To see where the volume per atom of LiScF4 (R-3m) comes to 10.40 Å³ within 0.05 Å³, I varied the pressure and calculated each case with PBE in VASP 6.6.1. Of all the settings, only 0, 2.5, 5 and 7.5 GPa are open to me for runs.

My first run, at 0 GPa, gave 11.49 Å³.

The value so far was too high. Since pressure lowers the volume per atom, I knew which side to go to, and the next run at 2.5 GPa gave 11.07 Å³.

A linear estimate from the two latest runs gives about 6.5 GPa. The nearest available setting is 7.5 GPa, and there the result was 10.43 Å³.

This is close enough to 10.40 Å³, and the search ended with that run.